## Searching sheets that contain bromine for a given work function

Which of these 14 sheets that contain bromine reaches a work function of 5.20 eV, within 0.07 eV? Candidates are calculated singly with PBEsol in SIESTA. Start from mean nearest-neighbour distance, known for each candidate from earlier calculations.

```
candidate,mean nearest-neighbour distance (Å)
CoBrCl,2.43
ZrTiBi2Br2,2.76
MnCoBr4,2.58
ZrSnBi2Br2,2.89
CoNiBr4,2.52
HfPbPBr,2.64
TiPbPBr,2.55
VBr3,2.51
CrCoS2Br2,2.32
PdBr2,2.62
ZrGeBi2Br2,2.83
ZrHfBi2Br2,2.82
FeBr2,2.58
CoBr2,2.53
```

Use the trend found earlier for sheets that contain bromine: a larger mean nearest-neighbour distance mostly means a smaller work function. The search begins with CoBr2, giving 5.44 eV. This is too high, so a crystal with a larger mean nearest-neighbour distance comes next: MnCoBr4, with a mean nearest-neighbour distance of 2.58 Å. It gives 5.73 eV. MnCoBr4 goes the wrong way, contrary to the rule of thumb. So mean nearest-neighbour distance is not the whole story. We go on. Since the value is too high, ZrTiBi2Br2 follows, its mean nearest-neighbour distance being larger at 2.76 Å. It yields 4.32 eV. A linear estimate places the target at about 2.65 Å in mean nearest-neighbour distance. Of the remaining crystals, HfPbPBr (2.64 Å) is nearest. Result: 3.89 eV. The result for HfPbPBr moved away from the target, against the rule of thumb, so mean nearest-neighbour distance is not all that counts. The search goes on. To bring the value up, we choose a smaller mean nearest-neighbour distance. PdBr2 has 2.62 Å and gives 5.21 eV. This is the crystal sought, found after five runs.